### Which of the crystals that contain ruthenium has the wanted density of states near the Fermi level

This search looks among 12 crystals that contain ruthenium for one with a density of states near the Fermi level of 0.649 states/eV per atom, within 0.050 states/eV per atom. Candidates are calculated one by one with TPSS in VASP. The structures used here were relaxed with PBE before these calculations were made.

The following table lists the candidates with their mean atomic mass, known beforehand.

| candidate | mean atomic mass (u) |
|---|---|
| TaRu3C4 (Cmmm) | 66.53 |
| NdRuO3 (cubic perovskite) | 58.66 |
| Pt2Ru (CdI2 type) | 163.74 |
| Ni3RuSi2Ge2 (Pm) | 59.82 |
| CoIr2Ru (C2/m) | 136.11 |
| BaSrRu2O6 (Imm2) | 52.31 |
| SmRuSi (P4/nmm) | 93.17 |
| Al2RhRu (P4/mmm) | 64.49 |
| La2AlRuO6 (P4/mmm) | 50.19 |
| Ru2Mo2CN3 (P3m1) | 56.01 |
| Sr2TiRuO6 (P4/mmm) | 42.02 |
| CoNiRuSi6 (I4mm) | 43.02 |

We choose candidates using a trend in earlier results for crystals that contain ruthenium. In these, the density of states near the Fermi level is mostly higher when the mean atomic mass is higher.

Pt2Ru is the first candidate. It gives 1.320 states/eV per atom.

Since the value is too high, we move to a lower mean atomic mass. The candidate is CoIr2Ru (136.11 u), which gives 1.116 states/eV per atom.

By a linear estimate, the target needs a mean atomic mass of about 72.86 u. Among the remaining crystals, TaRu3C4 is closest at 66.53 u. Its result is 0.624 states/eV per atom.

This crystal meets the target. The search took three runs.